The biaxial strain in the (100) plane at which the volume per atom of Ge2TeS (Cm) reaches 22.19 Å³, within 0.03 Å³, is sought by calculations with PBEsol in the unnamed code. The available settings are limited to -3, -2, -1 and 0 %.

The search is started at -1 %, where 22.57 Å³ is obtained. The value obtained so far is too high. Since stretching a crystal usually gives it more volume, -2 % was run next, and 22.38 Å³ was obtained. From a straight line through the two most recent results, the target is expected near -3.0 %. At -3 %, the closest available setting, 22.20 Å³ is obtained. With this, 22.19 Å³ is reached within the tolerance, and no further setting is tried.

A complete list of the runs, in the order in which they were carried out, is given below.

```
strain (%)  volume per atom (Å³)
-1                         22.57
-2                         22.38
-3                         22.20
```